A screen of crystals of two elements for a given mean nearest-neighbour distance

The question here is which of the 11 crystals of two elements comes to a mean nearest-neighbour distance of 2.7506 Å, to within 0.0400 Å. Calculations are done one candidate at a time, with PBE+D3(BJ) in Quantum ESPRESSO.

The table below gives the known mean atomic mass for every candidate.

\begin{tabular}{lr}
\hline
candidate & mean atomic mass (u) \\
\hline
Se2S (C2) & 63.33 \\
BiBr3 (P-3) & 112.17 \\
SiO2 (rutile) & 20.03 \\
Al2Au (antifluorite) & 83.64 \\
InS (rock salt) & 73.44 \\
Li2As3 (C2/m) & 47.73 \\
ZnO (P6\_3/mmc) & 40.69 \\
LaIn3 (Cu3Au type) & 120.84 \\
CdCl2 (fluorite) & 61.10 \\
CdO (rock salt) & 64.20 \\
HgS (rock salt) & 116.33 \\
\hline
\end{tabular}

Earlier results for crystals of two elements show that those with a higher mean atomic mass mostly have a larger mean nearest-neighbour distance, and this guided the choice of candidates.

First candidate: Al2Au, 2.5946 Å. With the result too low, the next choice is HgS, which has a higher mean atomic mass (116.33 u). The calculation gives 2.7423 Å. The search ends with this crystal, whose result is within the tolerance.